We look for the biaxial strain in the (0001) plane that gives ZnGaAsS (R3m) a mean nearest-neighbour distance of 2.380 Å, within 0.001 Å. Each run is a PBEsol calculation in Quantum ESPRESSO 7.5. Runs were possible at a fixed set of settings only. These were -1.6, -0.8, 0, +0.8 and +1.6 %.

The search begins at −0.8 %, with a result of 2.361 Å. The current value is too low. Here the physics helps, since stretching a crystal usually moves its atoms apart. The next setting is therefore 0 %. It gives 2.368 Å. Draw a straight line through the last two points. It reaches the target near +1.37 %. At +1.6 %, the nearest option, the result is 2.381 Å. Done. At +1.6 %, we get 2.381 Å. In total, the search needed three runs.

The following table gathers the runs described above, in the order they were done.

| strain (%) | mean nearest-neighbour distance (Å) |
|---|---|
| −0.8 | 2.361 |
| 0 | 2.368 |
| 1.6 | 2.381 |